For 8 crystals of space group I-4m2, the question is which one reaches a band gap of 1.62 eV within 0.10 eV. One candidate after another is calculated with G0W0@r2SCAN, using VASP 6.6.1. Before these calculations, all structures had been relaxed using HSE06.

Known values of the mean atomic mass for all candidates appear in the table below.

```
candidate   mean atomic mass (u)
TiSnO4                      38.4
Al2CuAsTe2                  74.6
Al2CuAsSe2                  58.4
ZrSiGeSnO8                  36.6
Al2CuAsS2                   42.8
HfTiO4                      48.4
GaInAsP                     72.6
Zr2SiGeO8                   34.3
```

Earlier results for crystals of space group I-4m2 show that those with a higher mean atomic mass mostly have a smaller band gap, and this guides the choice.

The search starts with Zr2SiGeO8, whose band gap is found to be 6.92 eV.

Too high a result leads to Al2CuAsTe2, a candidate with a higher mean atomic mass (74.6 u). The calculation gives 1.56 eV.

That crystal meets the target of 1.62 eV, and the search stops here.